**Search over biaxial strain in the (001) plane for a target minimum direct gap of ZrTi3O8 (P-4m2)**

Calculations with CP2K at the LDA level are used to find the biaxial strain in the (001) plane at which ZrTi3O8 (P-4m2) has a minimum direct gap of 1.96 eV ± 0.02 eV. All structures had been relaxed beforehand using PBE. Runs exist for -2.4, -1.2, 0, +1.2 and +2.4 % only. Other settings are not covered.

A first calculation at 0 % gives 2.08 eV. The value is above the target, and the direction of change is not yet known. A second run at +1.2 % gives 2.01 eV. Fitting a straight line to the last two results puts the target near +2.1 %. The run at +2.4 %, the closest available setting, gives 1.96 eV. That lies within the tolerance, so no further runs are made.